At what number of layers does the ionisation energy of WS2 (P6_3/mmc) reach 5.369 eV, to within 0.020 eV? We answer this with calculations using HSE06@PBE in GPAW 26.7.0. Structural relaxation was done beforehand, with r2SCAN+D3(BJ). Calculations are possible at 1, 2, 3 and 4 layers, but not at any setting in between.

The first run, at 1 layer, gives 5.893 eV. At the extreme setting the value is too high. With no setting further out to try, the search has to continue on the opposite side, and 2 layers is the next candidate. Its result is 5.516 eV. The last step went in the right direction but not far enough, so the next run is at 3 layers. It gives 5.375 eV. That is within the tolerance, so 3 layers is the answer, with a value of 5.375 eV.